**Identification of a crystal of prescribed effective electron mass among crystals that contain gallium**

The question is which of 14 crystals that contain gallium has an effective electron mass of 0.30 mₑ, within 0.01 mₑ. Candidates were calculated one after another with TPSS using VASP. Values of the band gap, obtained in earlier calculations, are available for all candidates and are listed below.

```
candidate           band gap (eV)
AlGa2SbAs2 (I-4m2)            0.4
Al2Ga3As5 (I-4m2)             1.0
GaInS3 (Cc)                   1.6
GaInN2 (R-3m)                 0.5
Ga4CO4 (Cmc2_1)               2.8
Ga2TeS2 (I4_1md)              2.2
AlGa5N6 (R3)                  2.1
Ga2O3 (C2/m)                  2.2
GaInN2 (Pmc2_1)               0.3
AlGaSbP (Pmm2)                0.3
AlGaO3 (C2/m)                 3.4
AlGa2N3 (P3m1)                2.2
GaAlP2 (R3m)                  1.7
Ga3InP4 (P3m1)                0.9
```

Among crystals that contain gallium, a larger band gap has been found in earlier results to go mostly with a larger effective electron mass, and the choice of candidates was guided accordingly.

The search was begun with Ga3InP4, for which 0.16 mₑ was obtained.

As the value fell short of the target, AlGa5N6, whose band gap is larger at 2.1 eV, was calculated next and gave 0.18 mₑ.

This result is too low, so a candidate with a larger band gap was taken next: AlGaO3, with a band gap of 3.4 eV. It gave 0.30 mₑ.

This crystal is thus the one that was looked for, and no further candidates were calculated.